The aim is to find the share of Hf replaced by Zr that gives HfO2 (P4_2/nmc) a volume per atom of 10.95 Å³, to within 0.01 Å³. Runs with PBEsol in VASP settle the question. Runs are available only at the following settings: 0, 25, 50 and 75 %.

The search starts at 75 %, which gives 11.02 Å³.

Since the first value, taken at one end of the available settings, was too high, the remaining candidates all lie on a single side. Next comes 50 %, and it gives 10.95 Å³. That is within the tolerance, so the search ends here.